This memo records a search among 8 crystals that contain cobalt for a band gap of 1.42 eV within 0.10 eV, calculating one candidate at a time with HSE06 in Quantum ESPRESSO. Structural relaxation was done separately, with r2SCAN, prior to these calculations.

The table below gives the mean atomic mass of every candidate, which is known beforehand.

```
candidate,mean atomic mass (u)
VCoSi (half-Heusler),45.99
Mg2ZnCoF8 (P-1),27.08
NaLaCo4O8 (F-43m),37.54
CaCo2O4 (spinel),31.71
CaCo2O4 (Pnma),31.71
CaCo2S4 (spinel),40.88
NaYCo4O8 (F-43m),33.97
Mg3CoF8 (C2/m),23.65
```

Earlier results for crystals that contain cobalt show that a higher mean atomic mass mostly goes with a smaller band gap. This guides the choice among crystals that contain cobalt.

Candidate 1: Mg2ZnCoF8. Result: 4.52 eV. The last value is too high. Moving to a higher mean atomic mass, the next candidate is VCoSi, with 45.99 u. It gives 1.42 eV. The target of 1.42 eV is met by this crystal, and the search stops here.